Adjusting strain along [010] under uniaxial stress to set the mean nearest-neighbour distance of ZnCdSeS (Pmc2_1)

The aim was a mean nearest-neighbour distance of 2.4718 Å for ZnCdSeS (Pmc2_1), with a tolerance of 0.0005 Å, reached by varying the strain along [010] under uniaxial stress. All runs were done in MACE 0.3.16 at the MACE-MPA-0 level. Runs were available for -1.2, 0, +1.2 and +2.4 %, and only for these.

At 0 %, the starting point, the result was 2.4665 Å. The value so far was too low. Because stretching a crystal usually moves its atoms apart, the next run used +2.4 %, which gave 2.4721 Å. The search ended here, since the result was within the tolerance. Interpolated between the runs, exactly 2.4718 Å would have been reached at about +2.27 %.